We calculate the minimum optical phonon frequency of 15 crystals of space group Cm with PET-OMat-S+D3(BJ) in UPET 0.3.1, one candidate at a time, until one comes within 2 cm⁻¹ of 36 cm⁻¹.

Earlier calculations give the mean nearest-neighbour distance of all candidates, collected in the following table.

```
candidate   mean nearest-neighbour distance (Å)
As4P3I3                                  2.5573
WMo3Se2S6                                2.4198
Hf3SeS5                                  2.5414
AlGaInSb3                                2.6877
GaIn2SbAs2                               2.5685
AlInS3                                   2.4010
AlIn4Sb2P3                               2.5373
In2BiSbTe6                               2.9840
GaInTeSe                                 2.5991
GaAsP2                                   2.3596
AlGa2SbP2                                2.4014
Sc4Te3S3                                 2.6679
Cs6ZnSnSe6                               2.9218
Ga5InSe4S2                               2.4255
W5Se4S6                                  2.4381
```

Earlier results for crystals of space group Cm show that those with a larger mean nearest-neighbour distance mostly have a lower minimum optical phonon frequency. This guides which candidate to try next.

1. First up is GaAsP2. The calculation gives a minimum optical phonon frequency of 70 cm⁻¹.
2. Above target. Going to a larger mean nearest-neighbour distance, we calculate AlGaInSb3 (2.6877 Å) and get 28 cm⁻¹.
3. A linear estimate from the last two results points to a mean nearest-neighbour distance of roughly 2.6252 Å. We take GaInTeSe, at 2.5991 Å the nearest one left, and obtain 35 cm⁻¹.

This is the crystal we were looking for, and the search ends here.